Runs with PET-OMat-S in UPET 0.3.1 are used to find the biaxial strain in the (001) plane at which the volume per atom of KLaPt2Sb2 (Pmm2) equals 26.95 Å³ within 0.02 Å³. Calculations are available only at the following settings: -1.5, -1, -0.5 and 0 %.

The search begins at 0 %, with a result of 27.07 Å³.

The value so far is too high. Since stretching a crystal usually gives it more volume, the next run moves to −1 %, which gives 26.82 Å³.

Drawing a straight line through the last two results puts the target near −0.48 %. At the nearest setting, −0.5 %, the result is 26.95 Å³.

With this value inside the tolerance, no further runs are needed.